### Tuning the density of AlRu (CsCl type) through the share of Ru replaced by Ni

The task is to determine the share of Ru replaced by Ni that brings the density of AlRu (CsCl type) to 8.3 g/cm³ ± 0.1 g/cm³, by calculations with LDA in Quantum ESPRESSO. No setting other than 0, 33.3, 66.7 and 100 % is available for a run.

The search begins at 100 %, which gives 6.3 g/cm³. A value too low at the extreme setting leaves settings on one side only. Of these, 33.3 % comes next. Its result is 7.6 g/cm³. The direction was right and the step too short. At 0 %, further on, the value is 8.2 g/cm³. The search ends here, after three runs. The result is within the tolerance.